Which of 12 crystals that contain germanium has a minimum direct gap of 3.362 eV, within 0.100 eV? I calculate the minimum direct gap with PBE in GPAW 26.7.0, one candidate at a time. For the structures, I used the result of a relaxation with LDA done before these runs. I start from the known mean atomic mass of the candidates, listed here.

\begin{tabular}{lrr}
\hline
candidate & structure & mean atomic mass (u) \\
\hline
SiGe5N8 & I-4 & 36 \\
Si7Ge3 & Cm & 41 \\
GeC & R-3m & 42 \\
ZrTiGe2O6 & I4mm & 38 \\
SiGeO4 & Cmmm & 27 \\
SiGe2SnO8 & C2/m & 35 \\
TaAlGe2O6 & Fm-3m & 45 \\
ZrGe2O6 & C222 & 37 \\
Si5GeN8 & Pm & 23 \\
TiGeO4 & Cmmm & 31 \\
Cd2GeSnO6 & R3 & 51 \\
SiGe & P3m1 & 50 \\
\hline
\end{tabular}

For crystals that contain germanium, earlier results link a higher mean atomic mass to a lower value of minimum direct gap in most cases. I pick candidates with this in mind.

The first candidate is Cd2GeSnO6, with a minimum direct gap of 1.618 eV.

Since this falls short, the next candidate should have a lower mean atomic mass. I choose ZrTiGe2O6, at 38 u, and get 2.489 eV.

That is too low, so I take a crystal with a lower mean atomic mass next: TiGeO4, whose mean atomic mass is 31 u. It gives 1.351 eV.

The rule of thumb fails for TiGeO4: its result is further from the target. So the mean atomic mass does not settle it, and I keep searching. Since the result is below the target, we pick Si5GeN8 with its lower mean atomic mass of 23 u. That gives 4.377 eV.

The straight line through the last two results crosses the target at a mean atomic mass near 26 u. The nearest candidate still open is SiGeO4, with 27 u, and its result is 3.382 eV.

That matches the target of 3.362 eV within the tolerance, and I stop after five runs.